At which uniaxial strain along z does the shortest interatomic distance of MgTe (zinc blende) come to 2.728 Å, within 0.003 Å? This was determined from LDA calculations in the unnamed plane-wave code. Only the settings -3, -2, 0, +2, +2.5 and +3 % are accessible in the present set of runs.

Our initial setting of 0 % gives 2.757 Å. At this stage the result was too high. It is known that stretching a crystal usually moves its atoms apart, so −2 % was chosen next, giving 2.739 Å. Linear estimation from the last two results places the target near −3.22 %, so we ran −3 %, which yields 2.730 Å. No further settings were tried, as this value falls within the tolerance. The search thus required three runs.